# Candidates among crystals that contain tin for a required minimum direct gap

A minimum direct gap of 0.73 eV, within 0.08 eV, was sought among 12 crystals that contain tin by calculating one candidate at a time with rev-vdW-DF2 in Quantum ESPRESSO 7.5.

Known values of mean atomic mass for the candidates are given in the table.

| candidate | structure | mean atomic mass (u) |
|---|---|---|
| BaSnO2 | P4/nmm | 72.0 |
| CaCdSnO3 | P4mm | 53.2 |
| SnPbI4 | R-3m | 138.9 |
| SnPbCl2O2 | Pc | 71.5 |
| SnH4N2F2 | C2/m | 21.0 |
| SnPb4TeSe4 | R3m | 139.1 |
| MgSn5O6 | P4mm | 59.5 |
| CdSnO2 | Cm | 65.8 |
| GeSnTe2 | P2_1/m | 111.6 |
| Zn2Ge3Sn3O8 | P4mm | 52.0 |
| Sn8TeO7 | Cm | 74.3 |
| PbSnS2 | R3m | 97.5 |

Among crystals that contain tin, a higher mean atomic mass has been found in earlier results to go mostly with a smaller minimum direct gap, and the choice of candidates was guided accordingly. The first candidate is CdSnO2, whose minimum direct gap was calculated as 1.51 eV. The target having been exceeded, PbSnS2 was chosen for its higher mean atomic mass of 97.5 u. Its calculation gave 0.90 eV. A straight line through the last two results places the target at a mean atomic mass of about 106.3 u. Of the remaining candidates, GeSnTe2 comes nearest (111.6 u), and it gave 0.35 eV. The search for a crystal with a target of 0.73 eV ended without success. It was inferred from the results and from the guiding rule that the mean atomic mass of such a crystal should lie between 97.5 u and 111.6 u. No untried candidate was available in this range, and the closest result recorded was PbSnS2's, at 0.90 eV.